The task is to find which of 10 crystals that contain zinc has an elastic constant C11 of 76.6 GPa, to within 5.0 GPa. We work through the candidates one by one. The calculations use PBE in the unnamed plane-wave code.

For each candidate, the mean nearest-neighbour distance is already known from earlier calculations. The table shows these values.

<table>
<tr><th>candidate</th><th>mean nearest-neighbour distance (Å)</th></tr>
<tr><td>ScZnTlO4 (R3m)</td><td>2.0711</td></tr>
<tr><td>ZnCuO2 (P3m1)</td><td>1.9739</td></tr>
<tr><td>MgZn2Te3 (P3m1)</td><td>2.6967</td></tr>
<tr><td>ZnCdSeS (P3m1)</td><td>2.4849</td></tr>
<tr><td>ZnO (P6_3mc)</td><td>1.9992</td></tr>
<tr><td>TiZn2Ni2Au (P4mm)</td><td>2.5703</td></tr>
<tr><td>LiZnFe2As2 (P4mm)</td><td>2.4184</td></tr>
<tr><td>MgZnSeS (P3m1)</td><td>2.4540</td></tr>
<tr><td>Mg2Zn3Te3Se2 (R3m)</td><td>2.6277</td></tr>
<tr><td>ZrZnF6 (Fm-3m)</td><td>2.0273</td></tr>
</table>

For crystals that contain zinc, earlier results show that the mean nearest-neighbour distance and the elastic constant C11 mostly move in opposite ways. So a larger mean nearest-neighbour distance points to a lower elastic constant C11. I chose candidates with this in mind.

1. Our first candidate is LiZnFe2As2, with a calculated elastic constant C11 of 179.7 GPa.
2. The result is above the target. The next candidate should have a larger mean nearest-neighbour distance. We choose MgZn2Te3, at 2.6967 Å. It gives 66.8 GPa.
3. We draw a straight line through the last two results. It meets the target at a mean nearest-neighbour distance of about 2.6725 Å. The nearest remaining crystal is Mg2Zn3Te3Se2 (2.6277 Å). Its result is 72.3 GPa.

This is within the tolerance. So this crystal is the one, found after three runs.